Task: find the biaxial strain in the (111) plane at which the in-plane stress of Li2InNi (F-43m) reaches 4.0 GPa, within 0.4 GPa. Calculations with LDA in SIESTA answer this. At -2.4, -1.2, +1.2 and +2.4 % a run is possible, and at no other setting.

The first run, at +1.2 %, gives 2.0 GPa.
The value so far is too low. Since more stretching needs more tensile stress, the next setting is +2.4 %. It gives 3.7 GPa.
That meets the target: +2.4 %, with 3.7 GPa, after two runs.